## Selecting from crystals of four elements by Debye temperature

Search over 11 crystals of four elements for a Debye temperature of 241.0 K, within 10.0 K. One SevenNet-0 calculation per candidate, run in SevenNet 0.13.0. The candidates and their mean nearest-neighbour distances, as found in earlier calculations, are as follows.

| candidate | mean nearest-neighbour distance (Å) |
|---|---|
| LaScHf2O7 (C2/c) | 2.02 |
| MgZn3Cd2O6 (Cm) | 2.04 |
| Ca6Ge2SO (Fm-3m) | 2.62 |
| SnPb4Se3S2 (R-3m) | 3.03 |
| CoNi2RuSi8 (R3m) | 2.33 |
| Ca2LuRuO6 (C2/m) | 2.07 |
| ZrNbCrN3 (Imm2) | 2.13 |
| Hf2Te2SeS (C2/m) | 2.70 |
| TiNbRuMo (F-43m) | 2.74 |
| Co3IrSi3Ge (Pm) | 2.33 |
| RuW2MoC4 (Pmm2) | 2.17 |

Among crystals of four elements, a larger mean nearest-neighbour distance has mostly gone with a lower Debye temperature in earlier results. The search uses this to pick candidates. First candidate: LaScHf2O7, Debye temperature 274.1 K. The result is too high. Moving to a larger mean nearest-neighbour distance, ZrNbCrN3 at 2.13 Å gives 458.0 K. The rule of thumb fails for ZrNbCrN3: its result moved away from the target. So mean nearest-neighbour distance is not the only factor. The search goes on. To bring the value down, TiNbRuMo is chosen for its larger mean nearest-neighbour distance (2.74 Å). Result: 245.3 K. This crystal is the one that was looked for, and the search ends.